Which of 10 crystals that contain molybdenum has a density of states near the Fermi level of 0.47 states/eV per atom, within 0.03 states/eV per atom? Candidates are calculated one by one with PBEsol in ABINIT. Structures were relaxed beforehand with PBE.

Mean atomic mass, already available, per candidate:

```
candidate,structure,mean atomic mass (u)
Hf2VMoSi4,Pmmm,77.03
AgMo,Cmmm,101.91
MoSiC2,R3m,37.01
NbMoCN,P3m1,53.72
TaMo,Cmmm,138.45
NbCo6Mo,P-6m2,67.81
MoN,NiAs type,54.98
Hf3MoN2,Amm2,109.91
TiMoN2,P-6m2,42.96
RuMo,P4/mmm,98.51
```

The choice follows a trend seen before in crystals that contain molybdenum. A higher mean atomic mass there mostly means a higher density of states near the Fermi level.

Run 1, AgMo: 0.73 states/eV per atom.

This is too high, so a crystal with a lower mean atomic mass comes next: NbCo6Mo, whose mean atomic mass is 67.81 u. It gives 0.99 states/eV per atom.

The result for NbCo6Mo moved away from the target, against the rule of thumb. Mean atomic mass is not all that counts. Result too high. Next candidate MoSiC2, mean atomic mass 37.01 u, lower than before. Result 0.40 states/eV per atom.

Straight-line estimate for mean atomic mass: 40.66 u. Of the remaining crystals, TiMoN2 (42.96 u) comes closest. Result 0.34 states/eV per atom.

Against expectation, TiMoN2 lands further from the target. So mean atomic mass is not the only factor. Result too low. Next candidate MoN, mean atomic mass 54.98 u, higher than before. Result 0.48 states/eV per atom.

Match found after five runs: this is the crystal that was sought.